# Locating a desired elastic constant C44 among crystals of space group R3m that contain antimony

We sought, among 13 crystals of space group R3m that contain antimony, one with an elastic constant C44 of 11 GPa, within 1 GPa. The elastic constant C44 was calculated for one candidate at a time, using MACE-MPA-0 in MACE 0.3.16. The formation energy of each candidate, known from earlier calculations, is listed in the following table.

| candidate | formation energy (eV/atom) |
|---|---|
| ScAlSb2O6 | -2.364 |
| Al2Ga3SbP4 | -0.415 |
| AlIn4Sb5 | -0.117 |
| Al5Sb2P3 | -0.371 |
| GaIn3Au3Sb | -0.110 |
| Al3InSbAs3 | -0.321 |
| Y2Ni3SbCl | -0.553 |
| Al2In5Sb7 | -0.119 |
| Al3In2Sb4As | -0.148 |
| TlCdSbS | -0.163 |
| TiSbO3 | -2.139 |
| CuGeSbSe | -0.114 |
| Al2Ga3SbAs4 | -0.346 |

Among crystals of space group R3m that contain antimony, a higher formation energy has mostly gone with a lower elastic constant C44 in earlier results. The search was guided by this relation.

Starting with Al2Ga3SbAs4, we obtain an elastic constant C44 of 26 GPa.

Being too high, the value calls for a higher formation energy. For GaIn3Au3Sb, with -0.110 eV/atom, the result is 11 GPa.

Since its value matches the target of 11 GPa within the tolerance, this crystal is the one that was looked for.